Of 10 crystals that contain titanium, which reaches a minimum direct gap of 7.425 eV (tolerance 0.050 eV)? Each candidate is calculated in turn with PBEsol0 in the unnamed plane-wave code. Structures: relaxed with PBE before these calculations.

The table gives the known mean atomic mass of each candidate.

| candidate | structure | mean atomic mass (u) |
|---|---|---|
| HfTiO4 | P2/c | 48.4 |
| Ca2ZrTiO6 | I4/m | 31.5 |
| TiO2 | P3_221 | 26.6 |
| SrCaTi2O6 | Pmm2 | 31.9 |
| Hf3TiO8 | P4/mmm | 59.3 |
| BaTiO3 | R3m | 46.6 |
| Li2TiF6 | P4_2/mnm | 19.5 |
| HfTiGe2O8 | Cm | 41.6 |
| BaSrTi2O6 | Pmm2 | 41.7 |
| SrTi2PbO6 | Pmm2 | 48.7 |

Guide for the search: in crystals that contain titanium, earlier results pair a higher mean atomic mass mostly with a smaller minimum direct gap.

1. First run on BaTiO3: 5.237 eV.
2. A lower mean atomic mass should raise the result. Candidate Li2TiF6 (19.5 u) gives 7.440 eV.

This crystal meets the target within tolerance, found after two runs. End of search.